The question here is which of 8 crystals of the NiAs type that contain phosphorus reaches a Fermi velocity of 5.685 ×10⁵ m/s, within 0.200 ×10⁵ m/s. Candidates are calculated one after the other with PBE, using Quantum ESPRESSO. The search uses the mean atomic mass of each candidate, already known and given in this table.

| candidate | mean atomic mass (u) |
|---|---|
| MnP | 42.96 |
| SnP | 74.84 |
| AlP | 28.98 |
| GaP | 50.35 |
| WP | 107.41 |
| VP | 40.96 |
| InP | 72.90 |
| MoP | 63.46 |

Earlier results for crystals of the NiAs type that contain phosphorus show that those with a higher mean atomic mass mostly have a higher Fermi velocity. This guides the choice of candidates.

First, GaP is calculated. Its Fermi velocity is 7.289 ×10⁵ m/s. Too high, so the next choice is AlP, whose mean atomic mass is lower (28.98 u). The result is 5.850 ×10⁵ m/s. It matches the target of 5.685 ×10⁵ m/s, so the search ends here.